# Finding the strain along [001] under uniaxial stress that gives ScGeSbTe2Se2 (I-4m2) a desired volume per atom

The question here is at which strain along [001] under uniaxial stress the volume per atom of ScGeSbTe2Se2 (I-4m2) reaches 28.51 Å³, within 0.06 Å³. Calculations with PBE in Quantum ESPRESSO are used to answer it. Calculations are available only at the following settings: -2.4, -1.2, 0, +1.2 and +2.4 %.

We begin at −1.2 % and obtain 28.24 Å³. The value so far is too low. Since stretching a crystal usually gives it more volume, the next setting to try is 0 %, which gives 28.52 Å³. Since this agrees with 28.51 Å³ within the tolerance, the search is complete after two runs. Exactly 28.51 Å³ would correspond, by interpolation between the runs, to about −0.04 %.